Calculations with CHGNet 0.3.0 in the chgnet package are used to find the pressure at which Nb2C (CdI2 type) has a mean nearest-neighbour distance of 2.181 Å, to within 0.001 Å. The choice is limited to 0, 3, 6 and 12 GPa, because runs were possible only at these settings.

Starting at 0 GPa gives a value of 2.201 Å. Up to this point the value was too high. It is known that pressure usually brings the atoms closer together, so the search moved to 3 GPa and obtained 2.194 Å. A linear estimate from the last two runs puts the target at about 8.6 GPa, so the next run is at 6 GPa, the nearest setting available. It gives 2.190 Å. A linear estimate based on the last two runs points to about 12.7 GPa. We therefore run at 12 GPa, the closest available setting, and obtain 2.181 Å. The result lies close enough to 2.181 Å to count as a match, and the search stopped here.

The complete set of runs, in the order in which they were made, is shown in the table below.

| pressure (GPa) | mean nearest-neighbour distance (Å) |
|---|---|
| 0 | 2.201 |
| 3 | 2.194 |
| 6 | 2.190 |
| 12 | 2.181 |